The question here is at which share of Si replaced by Al the density of states near the Fermi level of Ni3PtSi4 (R3) comes within 0.005 states/eV per atom of 0.391 states/eV per atom. I answered it with PBE calculations in CP2K 2026.2. I can only run the calculation at the following settings: 0, 6.25, 12.5 and 25 %.

At 25 %, the first run gives 0.312 states/eV per atom. The first run was at an extreme setting and gave a value that was too low. Only settings on one side of it remain, so I continued with 6.25 %, which gives 0.388 states/eV per atom. That result lies close enough to the target of 0.391 states/eV per atom, and the search stops after two runs.